### Dependence of the mean nearest-neighbour distance of Zr2HfTiO8 (C222) on the biaxial strain in the (001) plane

At what biaxial strain in the (001) plane does the mean nearest-neighbour distance of Zr2HfTiO8 (C222) come to 1.9990 Å, within 0.0004 Å? To find out, calculations were run with PBEsol in Quantum ESPRESSO 7.5. Calculations are available only at the settings -3, -2, -1 and 0 %.

The initial run is made at 0 % and gives 2.0049 Å.

The value so far is too high. Since stretching a crystal usually moves its atoms apart, the next run used -2 %, which gave 1.9989 Å. The result falls within the tolerance, which ends the search after two runs.